Among 12 crystals that contain arsenic, I searched for one with an effective electron mass of 0.332 mₑ, within 0.020 mₑ. The calculations used PBE in GPAW 26.7.0, one candidate per run. Before these calculations, the structures were relaxed with PBEsol.

Here is the band gap of each candidate, taken from earlier calculations.

| candidate | structure | band gap (eV) |
|---|---|---|
| Ga6Sb2AsP3 | P1 | 0.606 |
| Ga5As3P2 | Imm2 | 1.037 |
| Ga3AsP2 | I-4m2 | 1.410 |
| AlAsO4 | P3_221 | 4.104 |
| Ga4InAsP4 | I-4 | 1.371 |
| Ag6AsPS8 | Pm | 0.580 |
| GaB2Sb2As | Imm2 | 0.394 |
| Si2As3PO14 | P1 | 2.791 |
| Ga3In3As2P4 | Cm | 0.428 |
| Ga3SbAsP | Cm | 0.445 |
| Ga4In2As3P3 | P1 | 0.694 |
| Y2AsPO8 | I-4m2 | 4.356 |

Earlier results for crystals that contain arsenic show that those with a larger band gap mostly have a larger effective electron mass. I used that to choose among the candidates.

1. The first candidate is Ga4In2As3P3. Its effective electron mass comes out as 0.055 mₑ.
2. That is too low. So the next candidate has a larger band gap: Si2As3PO14, at 2.791 eV. It gives 0.507 mₑ.
3. That is too high. So the next candidate has a smaller band gap: Ga4InAsP4, at 1.371 eV. It gives 0.088 mₑ.
4. Too low, so I picked Ga3AsP2, whose band gap is larger at 1.410 eV. Its result is 0.105 mₑ.

I stopped the search after four runs without a match. We were aiming for 0.332 mₑ. The results and the search rule put the wanted band gap between 1.410 eV and 2.791 eV. No candidate left untried has a band gap in that window. The closest was Si2As3PO14, with 0.507 mₑ.